**Screening of films with (001) faces that contain silicon for a target ionisation energy**

Among 10 films with (001) faces that contain silicon, a crystal with an ionisation energy of 5.241 eV, within 0.100 eV, is sought. Candidates are calculated one after the other with PBEsol in the unnamed code. Below, the candidates are listed together with their band gap, known from earlier calculations.

\begin{tabular}{lrrr}
\hline
candidate & crystal structure & film & band gap (eV) \\
\hline
ZrSiO4(001) & I4\_1/a & 5.2 Å & 4.2 \\
Al2Ga2SiO8(001) & C2/m & 14.9 Å & 1.7 \\
TiSiO4(001) & P2\_1 & 4.8 Å & 1.0 \\
SiO2(001) & P4\_12\_12 & 5.3 Å & 3.4 \\
KAgSiO3(001) & C2/c & 5.0 Å & 2.5 \\
Zr5Si5Se4O16(001) & – & 13 Å, Se at the surface & 0.4 \\
SiGe(001) & C2/c & 7.2 Å, H-capped & 0.9 \\
Sr3SiO(001) & Pnma & 7.0 Å & 0.2 \\
SiGeN2O(001) & P2\_1 & 4.8 Å & 2.5 \\
Si(001) & diamond & 6.8 Å, H-capped & 1.6 \\
\hline
\end{tabular}

Among films with (001) faces that contain silicon, a larger band gap has mostly been found together with a higher ionisation energy in earlier results. The choice of the next candidate is guided by this.

1. A first calculation was made for Zr5Si5Se4O16(001), giving 4.771 eV.
2. Since the result was too low, SiGe(001) was chosen next for its larger band gap of 0.9 eV. A value of 4.487 eV was obtained.
3. With SiGe(001), the result moved in the wrong direction, contrary to the rule of thumb. The band gap alone is evidently not decisive, and the search was carried on. To bring the result up, a candidate with a larger band gap is needed. The next calculation is for Si(001), with a band gap of 1.6 eV, and gives 5.237 eV.

This crystal is therefore taken to be the one sought, and the search is concluded after three runs.